# Selecting one of the crystals that contain magnesium by its bulk modulus

We want a crystal among 10 crystals that contain magnesium whose bulk modulus is 92 GPa to within 4 GPa. Each candidate is calculated separately with MACE-MPA-0 in MACE.

Known volumes per atom from earlier calculations, one per candidate:

| candidate | volume per atom (Å³) |
|---|---|
| Mg2ZnCd3Te2Se4 (Cm) | 30.11 |
| MgGeN2 (P3m1) | 12.50 |
| MgCdSn2O6 (Cm) | 13.51 |
| Mg4ZrHfO8 (C2/m) | 12.11 |
| Mg3ZnTeS3 (Amm2) | 24.93 |
| MgTiCu2O4 (C2/m) | 11.67 |
| CaMg9FeCo (P-6m2) | 21.50 |
| Mg3Te2S (P-3m1) | 23.61 |
| MgCd (P4/mmm) | 21.69 |
| MgZnO2 (R-3m) | 9.90 |

Earlier results for crystals that contain magnesium show that those with a larger volume per atom mostly have a lower bulk modulus. This guides the choice. We begin with MgTiCu2O4. Its bulk modulus comes out as 132 GPa. The value is too high. Moving to a larger volume per atom, we take MgCdSn2O6, whose volume per atom is 13.51 Å³, and obtain 66 GPa. By a linear estimate, the target corresponds to a volume per atom of about 12.79 Å³. The next candidate is MgGeN2, nearest at 12.50 Å³, which gives 129 GPa. The search ends without a match. Based on the results so far and the rule guiding the search, the wanted crystal should have a volume per atom between 12.50 Å³ and 13.51 Å³, but none of the untried candidates falls in that range. The closest result was that of MgCdSn2O6, at 66 GPa.